Let us find, among 9 sheets that contain aluminium, one whose band gap is 1.37 eV within 0.08 eV. We calculate the candidates one by one with PBE+D3(BJ) in VASP. From earlier calculations we already know the mean nearest-neighbour distance of every candidate:

```
candidate                              form  mean nearest-neighbour distance (Å)
MgAl2S4                            2 layers                                2.259
ScAlO3                             3 layers                                1.861
Al2In2Te3Se3                   single layer                                2.605
Al2TeSe       turned 180°, Se over a hollow                                2.550
AlInS3                         single layer                                2.397
AlIn3Bi2Sb2                        2 layers                                2.907
AlInTeSe2                          2 layers                                2.621
Al2SeS                         single layer                                2.384
AlCl3                          single layer                                2.332
```

For sheets that contain aluminium, earlier results show the mean nearest-neighbour distance and the band gap mostly moving in opposite directions, so a larger mean nearest-neighbour distance suggests a smaller band gap. That guides our choice.

First up is AlIn3Bi2Sb2, with a result of 0.00 eV. Since the result is too low, AlInTeSe2 comes next. Its mean nearest-neighbour distance of 2.621 Å is smaller. The calculation gives 0.00 eV. Being below the target, the result points to a smaller mean nearest-neighbour distance. For AlInS3 (mean nearest-neighbour distance 2.397 Å), the calculation gave 1.37 eV. This crystal fits the target, and the search is done.